### Dependence of the mean nearest-neighbour distance of Os (hcp) on pressure

This search determines the pressure that brings the mean nearest-neighbour distance of Os (hcp) to 2.6808 Å (tolerance 0.0006 Å). Each run is a PBE calculation in VASP. Runs are available only at 0, 2, 4 and 6 GPa.

The search starts at 0 GPa, where the value is 2.6928 Å.

Because pressure usually brings the atoms closer together, a value that is too high calls for a move toward 4 GPa. That run gives 2.6846 Å.

The last two results, joined by a straight line, point to about 5.9 GPa. We run the nearest available setting, 6 GPa, and obtain 2.6806 Å.

The result matches the target of 2.6808 Å within the tolerance, so the search stops after three runs.